We want to know the biaxial strain in the (001) plane at which CoNiO2 (Pmmm) has a density of 7.44 g/cm³, to within 0.02 g/cm³. The runs below were done with LDA in VASP. Keep in mind that runs exist for -2.4, -1.2, 0, +1.2 and +2.4 % only.

The search begins with a run at 0 %. The result is 7.31 g/cm³. The value so far is too low. Since stretching a crystal usually lowers its density, the next run moves to -2.4 %, which gives 7.50 g/cm³. A straight line through the two latest points meets the target at roughly -1.6 %, so the next run is at the nearest available setting, -1.2 %. It yields 7.41 g/cm³. Neither -2.4 % nor -1.2 %, which are adjacent settings, gives a result within the tolerance, although 7.44 g/cm³ falls between their results. Of the two, -1.2 % is closer, with 7.41 g/cm³. A linear estimate places the crossing at about -1.6 %.

The runs described so far are summarised below, in the order in which they were made.

```
strain (%)  density (g/cm³)
0                      7.31
-2.4                   7.50
-1.2                   7.41
```